The target is a minimum direct gap of 0.812 eV ± 0.008 eV for CdGeP2 (I-42d). The biaxial strain in the (001) plane is varied and each setting is evaluated with PBEsol in the unnamed code. Calculations are available only at the following settings: -1, -0.5, 0, +0.5 and +1 %.

At +0.5 %, the initial calculation yields 0.775 eV.

This is below the target. A second run at +1 % establishes the direction and gives 0.735 eV.

A linear fit to the two most recent results places the target near +0.04 %. At 0 %, the nearest setting available, the result is 0.815 eV.

This agrees with the target within the tolerance. The search ends after three runs.

The complete run sequence, in order of execution, is given below.

```
strain (%)	minimum direct gap (eV)
0.5	0.775
1	0.735
0	0.815
```